Calculations with EAM in LAMMPS are used to find the pressure at which TiCu (P4/nmm) has a volume per atom of 14.48 Å³, to within 0.04 Å³. The choice is limited to 0, 1.5, 3 and 6 GPa, because runs were possible only at these settings.

Starting at 1.5 GPa gives a value of 14.64 Å³. Up to this point the value was too high. It is known that pressure lowers the volume per atom, so the search moved to 3 GPa and obtained 14.46 Å³. The difference from the target is within the tolerance, and the search was complete after two runs.